The aim is to determine at which thickness of a film with (010) faces the ionisation energy of Cd4Te3Se (Cm) reaches 5.57 eV, within 0.01 eV. This is addressed with calculations at the PBEsol level in GPAW. Prior to these calculations, the structures had been relaxed with PBE. Calculations are available only at 4.6, 6.9, 9.2 and 11.5 Å.

Starting at 9.2 Å, the calculation gives 5.54 eV. This is below the target. As a single run does not show which direction to take, a second run is made at 4.6 Å. It gives 5.64 eV. The target lies between the results at 4.6 Å and 9.2 Å, so the next run is made at 6.9 Å, between the two. It gives 5.57 eV. This lies within the tolerance, and no further runs are required.

The runs described above are listed below in the order in which they were carried out.

| thickness (Å) | ionisation energy (eV) |
|---|---|
| 9.2 | 5.54 |
| 4.6 | 5.64 |
| 6.9 | 5.57 |